The question is which of 12 films with (11-20) faces has an electron affinity of 5.011 eV, within 0.100 eV. I calculated candidates one at a time using vdW-DF2 in SIESTA. The crystal structures were relaxed with PBE before these calculations.

I collected the band gap of the candidates from earlier calculations in this table:

```
candidate        crystal structure   film  band gap (eV)
ZnGeSeC(11-20)                 R3m  7.1 Å          0.545
Al5As3P2(11-20)                R3m  6.0 Å          0.583
K2HCl(11-20)                  R-3m  6.4 Å          3.040
B2PN(11-20)                    R3m  7.3 Å          0.615
MgSnN2(11-20)                 P3m1  8.6 Å          0.242
MnCdTe2(11-20)                 R3m  9.2 Å          0.440
KCaCO3F(11-20)               P-6m2  7.7 Å          3.761
Ga2SbAs(11-20)                P3m1  4.2 Å          1.482
LiNbO3(11-20)                  R3c  7.8 Å          2.959
ZnGeN2(11-20)                  R3m  8.1 Å          0.377
Ga2PN(11-20)                  P3m1  5.3 Å          0.880
Na3ICl2(11-20)               P-3m1  8.5 Å          3.208
```

I chose the next candidate using a trend from earlier results for films with (11-20) faces: where the band gap is larger, the electron affinity is mostly smaller. I started with K2HCl(11-20), which gives 0.921 eV. To bring the value up I chose MgSnN2(11-20), with a smaller band gap (0.242 eV). It gives 5.009 eV. That matches the target of 5.011 eV within the tolerance, so this crystal is the one, found after two runs.